Picking a candidate from crystals of space group Pmmm with a given volume per atom

To find which of 11 crystals of space group Pmmm has a volume per atom of 11.5 Å³ within 0.4 Å³, I calculated the volume per atom for one candidate at a time with MACE-MPA-0 in MACE 0.3.16.

Here are the candidates with their mean atomic mass, which is known beforehand.

```
candidate   mean atomic mass (u)
MnCo4Pd2Pt                 87.32
V4CN3                      32.23
LiLaCdP2                   64.04
Si2GeSnSe8                 73.27
Si3SnO8                    27.58
Ti3VSi4                    38.36
MgZn3Cd2O6                 45.10
CoNiRu2                    79.94
ZrVSi2                     49.58
ZrTa7Si8                   98.91
HfTi3O8                    37.51
```

What helps in picking candidates is that, for crystals of space group Pmmm, earlier results mostly pair a higher mean atomic mass with a larger volume per atom. Starting with V4CN3, the result is 8.7 Å³. To bring the value up, the next candidate needs a higher mean atomic mass. That is ZrVSi2, with 49.58 u, which gives 15.4 Å³. A straight line through the last two results puts the target at a mean atomic mass of about 39.48 u. Of the remaining candidates, Ti3VSi4 comes nearest (38.36 u), and it gives 14.0 Å³. That is too high, so the next candidate should have a lower mean atomic mass: HfTi3O8, with 37.51 u. It gives 11.2 Å³. So this crystal is the one, found after four runs.